The aim is to find the biaxial strain in the (001) plane at which TaNbN2 (C2/m) has an in-plane stress of 8.362 GPa within 2.000 GPa, using MACE-MPA-0 calculations in MACE. Runs are available only at -3, -1.5, +1.5 and +3 %.

A first calculation at +3 % yields 16.537 GPa.

Because more stretching needs more tensile stress, a value that is too high calls for a move toward +1.5 %. That run gives 8.906 GPa. This meets the target: at +1.5 %, the value is 8.906 GPa, after two runs.